## Crystals that contain gallium: a search by band gap

I look among 13 crystals that contain gallium for one with a band gap of 2.155 eV, within 0.080 eV. Each candidate is calculated separately with GLLB-SC in GPAW 26.7.0. All calculations start from structures relaxed with another method, PBE. I list the known mean atomic mass for each candidate here.

```
candidate     structure  mean atomic mass (u)
ScGaO3               Cm                  32.5
Al3GaIn2As6          Cm                  69.2
GaInAsP             R3m                  72.6
Al2GaAs3           P3m1                  58.1
Ga3InN4              Pc                  47.5
GaInS3             C2/m                  56.1
GaBiSb2Se6           P1                  99.6
Al2GaAsP2          P3m1                  43.4
Al3Ga3AsP5           P1                  43.3
Al3GaIn2P2N4         P1                  41.5
GaInN2           Pmc2_1                  53.1
Al2GaInN4         P-42m                  36.8
Al3Ga2Sb5            Cm                  82.9
```

To pick candidates, I rely on what earlier results show for crystals that contain gallium: those with a higher mean atomic mass mostly have a smaller band gap.

My first calculation is for Al3Ga3AsP5, which gives 2.496 eV. The result is above the target. I therefore choose Ga3InN4, with a higher mean atomic mass of 47.5 u, and get 1.887 eV. I draw a straight line through the last two points and read off a mean atomic mass of about 45.7 u. Among those left, Al2GaAsP2 (43.4 u) is nearest, and I get 2.191 eV. So this crystal is the one I wanted, and I stop here.